Objective: find the biaxial strain in the (111) plane at which the mean nearest-neighbour distance of ZnSe (zinc blende) reaches 2.4860 Å, within 0.0008 Å. Method: SevenNet-0 calculations in SevenNet. Calculations can be carried out for -1, 0, +1 and +2 % only, and at no other setting.

The first run, at +1 %, gives 2.4881 Å.

Status: too high. Because stretching a crystal usually moves its atoms apart, the search moves to 0 %, which yields 2.4858 Å.

The result meets the target of 2.4860 Å within tolerance. The search ends after two runs.